For AlBN2 (Amm2), the pressure is varied until the mean nearest-neighbour distance comes within 0.0004 Å of 1.5535 Å, with each setting calculated in VASP at the PBE+D3(BJ) level. Runs are possible at the following settings only: 0, 2, 4 and 6 GPa.

At 0 GPa, a value of 1.5591 Å is obtained in the first run. The value obtained so far is too high. Since pressure usually brings the atoms closer together, the next run is made with 2 GPa, which gives 1.5562 Å. A straight line through the last two runs reaches the target at about 3.9 GPa. The nearest available setting, 4 GPa, is used next and gives 1.5535 Å. This is within the tolerance around the target of 1.5535 Å, and the search is ended after three runs.